### Screening crystals with the antifluorite structure by Debye temperature

I am looking for a crystal among 13 crystals with the antifluorite structure whose Debye temperature is 111.4 K, within 20.0 K. Each candidate is calculated in turn with PET-MAD-S 1.6 in UPET 0.3.1.

The candidates and their known mean atomic masses are:

```
candidate  mean atomic mass (u)
Al2Pt                      83.0
Al2Au                      83.6
Zn2C                       47.6
Zn2Si                      52.9
Zn2Pt                     108.6
Al2Pd                      53.5
Al2Cu                      39.2
Ga2Pt                     111.5
Mg2Ge                      40.4
In2Pt                     141.6
Be2C                       10.0
In2Au                     142.2
Cd2C                       78.9
```

For crystals with the antifluorite structure, those whose mean atomic mass is higher have mostly had a Debye temperature that is lower, according to earlier results. That guides which candidate comes next.

The calculation for Al2Au, the first candidate, gives 285.6 K.

Above target. The next choice is Zn2Pt, with a higher mean atomic mass of 108.6 u, giving 135.4 K.

The last two results, on a straight line, call for a mean atomic mass near 112.6 u. Ga2Pt comes closest with 111.5 u and gives 121.0 K.

The search is complete after three runs, since this crystal is the one that was looked for.